For ZrCuSi2 (P4/nmm), the question is which biaxial strain in the (001) plane gives a mean nearest-neighbour distance of 2.4907 Å within 0.0020 Å. Each run is a PET-MAD-S 1.6 calculation in UPET. The entries for this crystal cover -3, -2, -1 and 0 % and no other settings.

A first calculation at 0 % yields 2.5339 Å. The value so far is too high. Since stretching a crystal usually moves its atoms apart, the next run uses -2 %, which gives 2.5053 Å.

Drawing a straight line through the last two runs puts the target near -3.0 %. The closest available setting is -3 %, which gives 2.4917 Å. The result meets the target of 2.4907 Å within the tolerance. The search is complete.